At which share of In replaced by Al does In6TeSe3S2 (single layer) reach a mean nearest-neighbour distance of 2.427 Å, within 0.002 Å? I worked this out with PBEsol calculations in the unnamed code. Only 0, 16.7, 66.7, 83.3 and 100 % are available as settings for these runs.

At 0 %, the first result was 2.608 Å. After the first result came back too high at an end of the range, the search could only go one way. 16.7 % was next in line and returned 2.531 Å. The step was in the right direction but too short, so the next run was at 66.7 %, giving 2.428 Å. That was close enough, so the search ended after three runs.